Biaxial strain in the (001) plane needed for a chosen density in Cs2LiVO4 (Cmc2_1)

Goal: find the biaxial strain in the (001) plane that gives Cs2LiVO4 (Cmc2_1) a density of 4.221 g/cm³, to within 0.010 g/cm³. Each run is a PBEsol calculation in VASP. We can only run the calculations at -2, -1, 0, +1 and +2 %.

First run: 0 %, giving 4.353 g/cm³. The value so far is too high. Since stretching a crystal usually lowers its density, the next setting is +2 %. It gives 4.226 g/cm³. That is close enough to 4.221 g/cm³. The search stops after two runs.